At which pressure does the lattice parameter c of AlGa2InSb4 (Cm) reach 7.3432 Å, within 0.0100 Å? Calculations with LDA in SIESTA 5.4.2 answer this. Calculations are available only at the following settings: 0, 1.5, 3, 4.5 and 6 GPa.

We start at 3 GPa and obtain 7.4484 Å.

The value so far is too high. Since pressure usually shortens the lattice parameters, the next run moves to 6 GPa, which gives 7.3430 Å. That falls within the tolerance, which ends the search. It took two runs in total.